## Mean nearest-neighbour distance of Si3Sn (P3m1) as a function of share of Si replaced by Ge

The aim is to find the share of Si replaced by Ge at which the mean nearest-neighbour distance of Si3Sn (P3m1) reaches 2.559 Å, within 0.006 Å. This is determined by calculations with PET-OMat-S in UPET. Calculations can be carried out only at the following settings: 0, 33.3, 66.7 and 100 %.

Starting at 0 %, the calculation gives 2.436 Å. The value from the first run was too low, and that run already used an extreme setting. So the search can only go one way. 33.3 % comes next and gives 2.487 Å. A straight line through the last two runs reaches the target at about 80 %. The nearest available setting, 66.7 %, gives 2.496 Å. The next run continues in the same direction, to 100 %, as the last step did not go far enough. It gives 2.556 Å. As this is within the tolerance of the target value, no further runs were made. The search required four runs.